Among 9 crystals that contain lithium, we search for one with a band gap of 0.7 eV within 0.1 eV, calculating each candidate separately with RPBE+D3 in GPAW. Earlier calculations give the following values of mean nearest-neighbour distance for the candidates.

```
candidate          mean nearest-neighbour distance (Å)
Li3Sb (P6_3/mmc)                                 2.673
Li2LaSn (Heusler)                                3.043
LiBiSe3 (R-3c)                                   2.536
Li3P (P6_3/mmc)                                  2.439
Li2LaIn (Heusler)                                3.104
Li3N (P6_3/mmc)                                  2.039
Li3As (P6_3/mmc)                                 2.513
Li3Bi (P6_3/mmc)                                 2.736
Li3PS4 (I-42m)                                   2.201
```

Among crystals that contain lithium, a larger mean nearest-neighbour distance has mostly come with a smaller band gap in earlier results. The search used this to decide which candidate to try.

The first candidate is Li2LaIn, and its band gap comes out as 0.0 eV. The value lies below the target. The next candidate, Li3Bi, has a smaller mean nearest-neighbour distance of 2.736 Å and gives 0.4 eV. From a straight line through the last two results, the target should lie at a mean nearest-neighbour distance of about 2.460 Å. Li3P, at 2.439 Å, is the nearest of those left and gives 0.7 eV. The search stopped here, since this crystal gives the required value within the tolerance.